Problem: which of 12 crystals that contain gold has a maximum atomic spin moment of 2.68 μB, within 0.20 μB? The maximum atomic spin moment is calculated with PBE+U in VASP, one candidate at a time. The volume per atom of each candidate is known from earlier calculations:

| candidate | structure | volume per atom (Å³) |
|---|---|---|
| GdIn4AgAu | Pnma | 23.74 |
| Gd2Zn3Au6 | R-3c | 19.91 |
| YV4Au3O12 | Im-3 | 11.26 |
| NiAu2F5 | Cmcm | 14.53 |
| Eu4Cd13Au9 | P-6m2 | 24.43 |
| Rb2VAuF8 | Immm | 18.44 |
| Gd2Au2Ir15 | R-3m | 16.81 |
| Li3Mn2AuO4 | Fddd | 12.32 |
| CoAuPO4 | Cmcm | 11.79 |
| V3MnAu4O12 | Cm | 13.96 |
| Gd3Au5Ru | R-3 | 21.67 |
| Gd2Tl3Au6 | R-3c | 23.84 |

To choose the next candidate, use the trend seen earlier for crystals that contain gold: those with a larger volume per atom mostly have a larger maximum atomic spin moment.

For YV4Au3O12, the first candidate, the calculation gives 1.84 μB. Below the target: a larger volume per atom is needed, and Li3Mn2AuO4, at 12.32 Å³, gives 4.36 μB. Next comes CoAuPO4, whose volume per atom of 11.79 Å³ is nearest to 11.61 Å³, where a straight line through the last two results reaches the target. It gives 2.76 μB. That matches the target of 2.68 μB, and the search stops after three runs.